# Searching crystals of space group P6_3mc for a target band gap

Among 10 crystals of space group P6_3mc, we seek one whose band gap is 0.62 eV, to within 0.07 eV. Runs in CP2K with PBE+D3 give the band gap candidate by candidate.

Earlier calculations give the mean nearest-neighbour distance of each candidate:

```
candidate  mean nearest-neighbour distance (Å)
SnO2                                    2.1367
SiSnC2                                  1.9572
HgTe                                    2.8502
GaInSe2                                 2.5837
CdS                                     2.5428
H4NF                                    1.1495
GaInS2                                  2.4502
SiPbC2                                  1.9794
ZnSe                                    2.4583
ZnS                                     2.3351
```

Among crystals of space group P6_3mc, earlier results show that a larger mean nearest-neighbour distance mostly goes with a smaller band gap. This guides the choice.

The first candidate is ZnS, with a band gap of 2.11 eV.

Since the value is too high, we choose GaInSe2, whose mean nearest-neighbour distance is larger at 2.5837 Å. Its result is 0.24 eV.

The last two results, joined by a straight line, call for a mean nearest-neighbour distance near 2.5332 Å. Among the candidates left, CdS at 2.5428 Å comes nearest and gives 1.13 eV.

The search ends without a match. The results so far and the search rule place the wanted crystal at a mean nearest-neighbour distance between 2.5428 Å and 2.5837 Å, but no untried candidate falls in that range. The closest result is that of GaInSe2, at 0.24 eV.